Search over share of Cd replaced by Mg for CdF2 (fluorite), target refractive index 1.456 within 0.010, using PBEsol in VASP. Runs are possible only at 0, 25, 50, 75 and 100 %.

Start at 75 %, giving 1.519. The value is above target. One run does not show which way to go, so 50 % is tried next, giving 1.581.

The last step moved away from the target, so 100 %, on the other side, is tried. It gives 1.456. This is within tolerance, and the search ends after three runs.